The question was which of 10 crystals of space group P4/nmm that contain bromine has a band gap of 1.3 eV, within 0.1 eV. The band gap had to be calculated with PBE in Quantum ESPRESSO for one candidate at a time.

From earlier calculations, the formation energy of every candidate is already known. The values are as follows.

```
candidate  formation energy (eV/atom)
BaBrCl                        −2.4654
Ag2IBr                        −0.3326
Ag2HBr                        −0.0092
CdIBr                         −0.4816
SnBrCl                        −0.8995
Ag2BrCl                       −0.4187
ZrBrCl                        −0.8716
SnIBr                         −0.6555
SrIBr                         −2.0057
PbIBr                         −0.8308
```

Among crystals of space group P4/nmm that contain bromine, a higher formation energy has mostly gone together with a smaller band gap in earlier results, and this guided the search.

The first candidate was Ag2BrCl, for which the band gap came out as 0.7 eV. Since this falls short of the target, I turned to a crystal with a lower formation energy, namely PbIBr (−0.8308 eV/atom), and obtained 1.5 eV. A linear estimate from the last two results gives a formation energy of about −0.7278 eV/atom. The closest remaining candidate is SnIBr, with −0.6555 eV/atom, which gave 1.3 eV. The search can stop here, as this crystal matches the target value, 1.3 eV.